We ask what pressure brings the lattice parameter c of Zn (hcp) to 4.24 Å, allowing a deviation of 0.04 Å. The answer is sought through calculations with r2SCAN in GPAW. The search is confined to the settings 0, 5, 10 and 15 GPa, since these are the only ones at which a run can be made.

Starting at 0 GPa, one obtains 5.03 Å. It is known that pressure usually shortens the lattice parameters. With the current value too high, this fixes the side on which the search must continue, and the run with 10 GPa returned 4.73 Å. The direction was right but the step too small, so the next run is made further on, at 15 GPa, and gives 4.25 Å. With this value inside the tolerance, the search comes to an end.